### Screening crystals of three elements for a target effective electron mass

Goal: find which of 12 crystals of three elements has an effective electron mass of 1.01 mₑ, within 0.03 mₑ. The effective electron mass is calculated for one candidate at a time with PBEsol in VASP.

Band gap of each candidate, from earlier calculations:

| candidate | structure | band gap (eV) |
|---|---|---|
| ZrSeO | P-4m2 | 0.8 |
| TiGe2O6 | C222 | 4.1 |
| Ba2AsCl | R-3m | 1.0 |
| K2TeBr6 | Fm-3m | 1.8 |
| Zn4S3O | Cm | 0.7 |
| Ga4AsP3 | I-42m | 1.3 |
| RbNbO3 | R3m | 2.4 |
| Hf3Si3N8 | C2 | 1.7 |
| Zn2Cd3Se5 | R3m | 0.5 |
| Rb4IBr3 | Pm-3m | 4.0 |
| Al2TeS2 | I4_1md | 2.6 |
| BaSnO2 | P2_1/c | 1.4 |

Among crystals of three elements, a larger band gap has mostly gone with a larger effective electron mass in earlier results, so that guides which candidate to try.

Starting with Ba2AsCl: 0.43 mₑ.

That is below the target, so the next candidate should have a larger band gap: RbNbO3, whose band gap is 2.4 eV. It gives 1.00 mₑ.

This is the crystal sought, and the search ends.